Which of the crystals of three elements reaches the wanted effective hole mass?

Which of 8 crystals of three elements has an effective hole mass of 1.758 mₑ, within 0.060 mₑ? We calculate the effective hole mass one candidate at a time with PBE in the unnamed plane-wave code. Earlier calculations give the minimum direct gap for every candidate, as the following table shows.

\begin{tabular}{lrr}
\hline
candidate & structure & minimum direct gap (eV) \\
\hline
LiScO2 & P6\_3/mmc & 3.82 \\
Al3BiO6 & R3 & 2.82 \\
NbCu3S4 & P-43m & 2.07 \\
Sc3Ga5N8 & P3m1 & 1.93 \\
Sc3Al2N5 & Immm & 1.13 \\
ZnSnP2 & I-42d & 0.68 \\
MgHgS2 & P-4m2 & 1.08 \\
TiSiC2 & Cm & 1.01 \\
\hline
\end{tabular}

Among crystals of three elements, a larger minimum direct gap mostly goes with a larger effective hole mass, according to earlier results. This guides which candidate we try.

We start with MgHgS2, which gives 0.362 mₑ.

The result is too low. Next comes Al3BiO6, whose minimum direct gap is larger at 2.82 eV, and it yields 1.896 mₑ.

Too high, so we pick NbCu3S4, with a smaller minimum direct gap of 2.07 eV, and get 0.827 mₑ.

After three runs, no remaining candidate has a minimum direct gap between 2.07 eV and 2.82 eV, which is where the results and the search rule put the wanted crystal. The closest result comes from Al3BiO6, with 1.896 mₑ.